Runs with PBEsol in VASP were used to locate the pressure at which the mean nearest-neighbour distance of TaNb2AsO10 (Pm) equals 1.8383 Å to within 0.0009 Å. We can run the calculations at 0, 4, 8, 12 and 16 GPa and at no other setting.

The first run is at 0 GPa and gives 1.8457 Å.

So far the value is too high. The next setting follows from the fact that pressure usually brings the atoms closer together, which points to 8 GPa. Its result is 1.8377 Å. The value is acceptably close to 1.8383 Å, so no further runs are needed.